### Finding the biaxial strain in the (0001) plane at which Si3Ge3N8 (P-6) reaches a target mean nearest-neighbour distance

The question addressed here is which biaxial strain in the (0001) plane brings the mean nearest-neighbour distance of Si3Ge3N8 (P-6) to 1.757 Å, to within 0.001 Å, and it is answered by a series of PET-OMat-S calculations with UPET. Within the present set of calculations, the setting can take only the values -3, -2, -1 and 0 %, and values in between are not accessible.

A first calculation at 0 % gives a value of 1.775 Å.
As the current result is too high and stretching a crystal usually moves its atoms apart, the search continues on the side this indicates, with −2 %. That run gives 1.758 Å.
With this value inside the tolerance, the search is complete after two runs.